# Finding the share of O replaced by S that gives TiO2 (rutile) a chosen mean nearest-neighbour distance

Calculations with PBEsol in Quantum ESPRESSO 7.5 are used to find the share of O replaced by S at which the mean nearest-neighbour distance of TiO2 (rutile) comes to 2.335 Å, within 0.020 Å. The choice is limited to 0, 25, 50, 75 and 100 %, since these are the only settings at which runs can be made.

The first run, at 50 %, gives 2.094 Å. The value is too low, but one run alone does not show the direction. A run at 0 % follows and gives 1.943 Å. The last step went the wrong way, so the next run is at 75 %, on the other side. It gives 2.165 Å. That step was in the right direction but too small, and the next run is at 100 %. It yields 2.347 Å. This is close enough to the target to fall within the tolerance, and the search finishes with four runs. Between the runs, the value would equal 2.335 Å at roughly 98.4 %.